## Search over the pressure for a target lattice parameter c of WMoSe3S (P2_1/m)

To locate the pressure giving a lattice parameter c of 12.67 Å (within 0.01 Å) for WMoSe3S (P2_1/m), a series of rev-vdW-DF2 calculations was run in VASP. The grid of settings comprised 0, 0.5, 1 and 1.5 GPa only.

At 0 GPa, the initial calculation yielded 12.94 Å.

Because pressure usually shortens the lattice parameters, and the result up to that point was too high, 1 GPa was chosen next. It gave 12.74 Å.

A linear estimate from the last two runs placed the target near 1.35 GPa, so the next run was made at 1.5 GPa, the closest available setting. It gave 12.66 Å.

This agreed with the target of 12.67 Å within the tolerance, and no more runs were needed after three runs.